Candidates: 11 crystals that contain tin. Target: a mean nearest-neighbour distance of 2.653 Å, within 0.020 Å. Method PET-MAD-S 1.6+D3(BJ), code UPET 0.3.1, one candidate per run.

The table below lists the mean atomic mass already known for each candidate.

```
candidate         mean atomic mass (u)
ZrHfSn2S8 (C2/m)                 63.63
SnPb3I8 (P2/m)                  146.29
Sn3SeS5 (Cm)                     66.16
ZrSnS4 (Imma)                    56.36
HfSnSe3S (P3m1)                  94.36
HfSi3GeSnN8 (Pm)                 40.44
Sn2Se3S (Pc)                     84.40
CdSnO2 (P2_1/m)                  65.78
GeSn3Se3S5 (Pm)                  68.83
GeSnSe3S (P3m1)                  76.72
SiSnSe3S (P3m1)                  69.29
```

In earlier results for crystals that contain tin, the mean nearest-neighbour distance is mostly larger when the mean atomic mass is higher. This is used to choose the next candidate.

The first candidate is SiSnSe3S, with a calculated mean nearest-neighbour distance of 2.550 Å. This is too low, so the next candidate has a higher mean atomic mass: GeSnSe3S, with 76.72 u. It gives 2.593 Å. The straight line through the last two results reaches the target at a mean atomic mass of about 87.09 u, and Sn2Se3S (84.40 u) is closest among those left. It gives 2.642 Å. This crystal meets the criterion, so no further candidates are checked.